The target is a formation energy of -0.53 eV/atom for LaPb3 (Cu3Au type), with a tolerance of 0.01 eV/atom. Runs with PBE in VASP are made at different values of the share of Pb replaced by Sn until it is met. Runs can be carried out at 0, 33.3, 66.7 and 100 %, and at no other setting.

Starting at 33.3 %, the calculation returns -0.50 eV/atom. The target lies below this value. A second run at 66.7 % is needed to see which way the value moves. It returns -0.53 eV/atom. This lies within the tolerance of the target, and the search ends.